PBEsol calculations in Quantum ESPRESSO, one candidate at a time, are used to find which of 14 crystals that contain sulfur reaches a volume per atom of 23.255 Å³ within 0.500 Å³. Each candidate's mean atomic mass is available beforehand:

| candidate | structure | mean atomic mass (u) |
|---|---|---|
| Al2CdSO3 | R-3m | 35.2 |
| Hg2S | Pn-3m | 144.4 |
| Zn5TeS4 | R3m | 58.3 |
| MgZn6HgS8 | P3m1 | 54.6 |
| TaAgS3 | Amm2 | 77.0 |
| K2PdS2 | Immm | 49.7 |
| TiSeS | I2_12_12_1 | 53.0 |
| Y2Fe2S3O3 | P-4m2 | 43.4 |
| Cu4TeSeS2 | P-6m2 | 65.6 |
| Ba2SO | P-3m1 | 80.7 |
| Sc2CuSO3 | P-6m2 | 33.4 |
| CdPbS2 | P4/mmm | 95.9 |
| CaZn2Cd3S6 | P3m1 | 58.4 |
| In2Se2S | Cm | 83.9 |

Guided by earlier results, in which crystals that contain sulfur with a higher mean atomic mass mostly show a larger volume per atom, the search proceeds accordingly.

First, TiSeS is calculated: 25.590 Å³.

This is too high, so a crystal with a lower mean atomic mass follows: Y2Fe2S3O3 (43.4 u), giving 14.863 Å³.

Linear estimation suggests a mean atomic mass of about 50.9 u. Among those left, K2PdS2 (49.7 u) is closest, with a result of 23.438 Å³.

This crystal is the one sought, and the search ends.